We are looking for a density of 5.84 g/cm³, within 0.20 g/cm³, among 15 crystals that contain beryllium. The density is calculated for one crystal at a time, with LDA in Quantum ESPRESSO 7.5. For every candidate the mean atomic mass is already known. Here it is:

```
candidate           mean atomic mass (u)
MgBeSe2 (P3m1)                        48
BeCdNCl (P3m1)                        43
Be3HgSe2S2 (Pmm2)                     56
CaBe3O8 (R-3)                         16
BeTe (wurtzite)                       68
BeNi (CsCl type)                      34
BeSnS2 (P-4m2)                        48
BeAl2Rh3 (P-3m1)                      62
Zn2BeTeSe2 (P3m1)                     71
BeAl (WC type)                        18
BeCd2Te2Se (P3m1)                     95
Be2TeSe (P-4m2)                       56
BeO (P4_2/mnm)                        13
CaZnBeGe2 (P4/nmm)                    52
BeRh (CsCl type)                      56
```

Among crystals that contain beryllium, a higher mean atomic mass has mostly gone with a higher density in earlier results, which tells us where to look.

We start with Zn2BeTeSe2, which gives 5.47 g/cm³. This is too low, so a crystal with a higher mean atomic mass is chosen next: BeCd2Te2Se, with a mean atomic mass of 95 u. It gives 5.73 g/cm³. So this crystal is the one we were looking for.